### Finding the share of Se replaced by S that gives ThSeO (P4/nmm) a target density

Here we search for the share of Se replaced by S that brings the density of ThSeO (P4/nmm) to 9.31 g/cm³ within 0.04 g/cm³, using PBEsol in VASP. Keep in mind that runs are possible only at 0, 25, 50, 75 and 100 %.

At 0 %, the starting point, the result is 9.71 g/cm³.

The first run used a setting at one end of the range, and its value came out too high. That leaves only settings on one side, so the next run uses 50 %, which gives 9.33 g/cm³. This is close enough to 9.31 g/cm³, so the search is complete after two runs.